Matching a target formation energy within crystals of four elements

This section searches 14 crystals of four elements for a formation energy of -1.480 eV/atom, with a tolerance of 0.080 eV/atom. The formation energy is calculated for each candidate in turn, with PBEsol in GPAW 26.7.0.

For each candidate, the mean atomic mass is already known:

```
candidate   structure  mean atomic mass (u)
CoNiPtRu         Pmmm                 103.4
OsPbAsP          P3m1                 125.8
GaInSeS            Pm                  73.9
Na3PN2O6         Imm2                  18.7
Mg4Te2SeS          Cm                  57.9
Ni3PdSiGe3         Pm                  66.1
GaSbTe2S         Imm2                  95.7
Pt3TeSe3S2         R3                 112.7
Na8GeSnO6          P1                  29.5
SrCaHf2O6        Pmm2                  58.1
AlGaNiPd         P4mm                  65.5
Ba2LaAg3O6     P4/mmm                  69.4
ZnCdW2O6           R3                  64.1
InCo3CuAg        P3m1                  77.2
```

The choice is guided by a trend seen in earlier results for crystals of four elements: those with a higher mean atomic mass mostly show a higher formation energy.

The first candidate is CoNiPtRu, with a formation energy of 0.102 eV/atom. Too high, so Mg4Te2SeS is tried next, with a lower mean atomic mass of 57.9 u. Its result is -1.028 eV/atom. On a straight line through the two latest results, the target corresponds to a mean atomic mass near 39.7 u. Next is Na8GeSnO6, the closest of those left at 29.5 u. It gives -1.436 eV/atom. Since the value is within the tolerance, this crystal is the answer, and no further crystals need to be checked.